There are 11 crystals of three elements to choose from. We want one with a band gap of 5.0 eV, give or take 0.2 eV. Each candidate is calculated in turn with mBJ in VASP. The structures themselves were not relaxed here. That was done before, with PBE.

Here are the candidates with their mean atomic mass, which is already known.

```
candidate	mean atomic mass (u)
Zr3Ge3N8 (R-3m)	43.12
Hf3Si3N8 (R3)	52.27
HfSiO4 (P-4m2)	45.10
Zr3HfSe8 (Pmm2)	90.33
GaInSb2 (R3m)	107.02
LuInO3 (C2/m)	67.56
Hf3SnO8 (Pmm2)	65.18
AlInBi2 (P-4m2)	139.94
Li2ZrO3 (C2/c)	25.52
In6P5N (C222)	71.48
ZrTiO4 (P2/c)	33.85
```

Earlier results for crystals of three elements show a pattern. Those with a higher mean atomic mass mostly have a smaller band gap. This guides the choice of the next candidate.

1. We start with LuInO3. The result is 4.4 eV.
2. That is too low. So the next crystal should have a lower mean atomic mass. We pick Hf3Si3N8, with 52.27 u. It gives 3.8 eV.
3. Hf3Si3N8 breaks the rule of thumb. Its result is further from the target. Other things besides the mean atomic mass matter. The search continues. To bring the value up, we need a lower mean atomic mass. ZrTiO4 has 33.85 u and gives 3.7 eV.
4. Against expectation, ZrTiO4 moved the value away from the target. The mean atomic mass is only part of the story. We keep looking. To bring the value up, we need a lower mean atomic mass. Li2ZrO3 has 25.52 u and gives 4.9 eV.

That matches the target of 5.0 eV. The search ends here, after four runs.